### Which share of Mg replaced by Cd gives Mg5ZnO6 (P31m) the desired band gap

Target: a band gap of 1.565 eV for Mg5ZnO6 (P31m), within 0.300 eV. Setting: share of Mg replaced by Cd. Method: PBEsol in GPAW 26.7.0. Calculations are available only at 0, 20, 60, 80 and 100 %.

At 100 %, the result is 0.000 eV. The search began at an end of the available settings. That result falls short of the target. The next candidate is 80 %, on the only side left. It yields 0.282 eV. Still short of the target. A run further on, at 60 %, yields 0.629 eV. Drawing a straight line through the last two results points to about 6 %. At the nearest setting, 0 %, the result is 2.927 eV. A straight line through the last two points meets the target near 36 %. We take 20 %, the nearest setting, which gives 2.163 eV. Results for 20 % and 60 % enclose the target of 1.565 eV. These settings are neighbours, and both miss the tolerance. The best result is 2.163 eV, for 20 %. Interpolating linearly gives an estimate of about 36 %.

The runs are summarized below in the order performed.

| share replaced (%) | band gap (eV) |
|---|---|
| 100 | 0.000 |
| 80 | 0.282 |
| 60 | 0.629 |
| 0 | 2.927 |
| 20 | 2.163 |